**Finding the share of Br replaced by Cl that gives Cs2SnPbBr6 (Fm-3m) the right band gap**

To settle which share of Br replaced by Cl yields a band gap of 1.263 eV for Cs2SnPbBr6 (Fm-3m), within 0.020 eV, a series of AM05 calculations was run in Quantum ESPRESSO 7.5. The geometry of each crystal came from an earlier relaxation with r2SCAN, a method other than the one used for the values here. Because runs can only be performed at 0, 33.3, 66.7, 83.3 and 100 %, the question comes down to choosing among these settings.

A first calculation at 33.3 % yields 1.039 eV. This result is below the target, and one run alone cannot show which way the setting should move, so the next run is made at 83.3 %, giving 1.271 eV.

That is within the tolerance, so the search ends there, after two runs. To reach exactly 1.263 eV, interpolation between the runs points to about 81.6 %.